To identify which of 9 films with (11-20) faces has an electron affinity of 4.368 eV within 0.060 eV, we calculate the candidates one at a time with PBE+D3 in CP2K 2026.2. Earlier calculations report the band gap of all candidates, and the table below summarises these values.

```
candidate	crystal structure	film	band gap (eV)
GaInAsN(11-20)	–	8 Å, As at the surface	0.55
BaGeF6(11-20)	R-3m	3.7 Å	5.69
SiGeSn2(11-20)	R3m	8.6 Å, H-capped	0.88
CdHgSeS(11-20)	R3m	4.3 Å	1.63
Ge2SnPb(11-20)	P3m1	4.5 Å	0.43
Ga2AsN(11-20)	R3m	5.5 Å	0.34
CdPbS2(11-20)	R-3m	4.0 Å	1.93
Si2GeSnC2(11-20)	P3m1	3.5 Å	0.53
InSb(11-20)	wurtzite	11.7 Å	0.73
```

Among films with (11-20) faces, a larger band gap mostly goes with a smaller electron affinity in earlier results. We use this trend to choose the next candidate.

1. For CdHgSeS(11-20), the first candidate, we obtain an electron affinity of 4.068 eV.
2. To bring the value up, we select InSb(11-20), whose band gap of 0.73 eV is smaller, and obtain 3.891 eV.
3. Here InSb(11-20) breaks the expected trend, ending further from the target, and band gap therefore cannot decide alone. The search continues. Since the result is too low, the next candidate has a smaller band gap. For Ga2AsN(11-20) (0.34 eV), we obtain 4.583 eV.
4. The straight line through the last two results meets the target at a band gap of about 0.46 eV, so Ge2SnPb(11-20), with 0.43 eV, comes next. It gives 4.329 eV.

This crystal therefore matches the target of 4.368 eV, and the search stops after four runs.